### Search over biaxial strain in the (110) plane for a set minimum direct gap of Si (diamond)

The question is which biaxial strain in the (110) plane brings the minimum direct gap of Si (diamond) to 1.09 eV, within 0.03 eV. Calculations with SCC-DFTB in DFTB+ answer it. Runs are possible only at -1.6, -0.8, 0, +0.8 and +1.6 %.

Run one is at +1.6 %. It gives 0.89 eV.
The first setting lay at the edge of the range. The resulting value was too low. The search could only continue in one direction. It continued with +0.8 %. The value there is 1.08 eV.
At +0.8 %, the result is 1.08 eV. This meets the target of 1.09 eV. The search took two runs.